Here the pressure is varied until the volume per atom of Si2GeSnO8 (P3) lies within 0.1 Å³ of 16.7 Å³. Every run uses PBE and the program VASP. The calculations can be carried out only at the following settings: 0, 2, 4, 6 and 8 GPa.

The opening run is made at 0 GPa, and it returns 18.7 Å³. Our value is too high at this stage. Since pressure lowers the volume per atom, the next setting to try is 2 GPa, and it gives 17.8 Å³. From a linear estimate, about 4.4 GPa should hit the target. The closest available setting is 4 GPa, and its result is 17.1 Å³. The straight line through the last pair of points crosses the target at about 5.1 GPa, so the next run is at 6 GPa, the nearest setting. It yields 16.5 Å³. The search therefore ends without a setting that satisfies the tolerance. Settings 4 GPa and 6 GPa are neighbours and their results bracket 16.7 Å³, yet both miss it by too much. The best we can offer is 6 GPa, with 16.5 Å³, and a linear estimate puts the target at about 5.3 GPa.